Our task is to find the pressure at which Rb2Se (antifluorite) has a minimum direct gap of 2.36 eV, within 0.03 eV. We shall do this by running WC calculations in FLEUR. A separate method, r2SCAN, was used to relax the crystal structures before these calculations were run. You cannot pick any setting you like, though. A run can be carried out at 0, 1, 2 and 4 GPa only.

We begin at 1 GPa, which gives 2.30 eV. Too low, then. One run alone does not show the direction, so we also run at 0 GPa, which gives 2.13 eV. That was the wrong direction, so the next run is at 4 GPa, on the opposite side. The result is 2.66 eV. A linear estimate from the last two runs points to about 1.7 GPa. The nearest setting we can use is 2 GPa, and it gives 2.43 eV. Between the neighbouring settings 1 GPa and 2 GPa, the result passes the target of 2.36 eV, yet neither lands within the tolerance. The search therefore ends without a match. The nearest result is 2.30 eV, for 1 GPa, and interpolating in a straight line puts the target at about 1.5 GPa.